Sought: the biaxial strain in the (0001) plane that brings the density of InN (wurtzite) to 6.459 g/cm³, within 0.010 g/cm³. Each run uses PBE in VASP. Only the settings -1.2, 0, +1.2 and +2.4 % are available for calculation, and no values in between can be run.

Starting at −1.2 %, the result is 6.751 g/cm³. It is known that stretching a crystal usually lowers its density. Because the current value is too high, the next run used +1.2 % and obtained 6.548 g/cm³. Drawing a straight line through the last two results puts the target near +2.3 %. The run at +2.4 %, the nearest setting, gives 6.453 g/cm³. Since the result is within the tolerance, the search ends.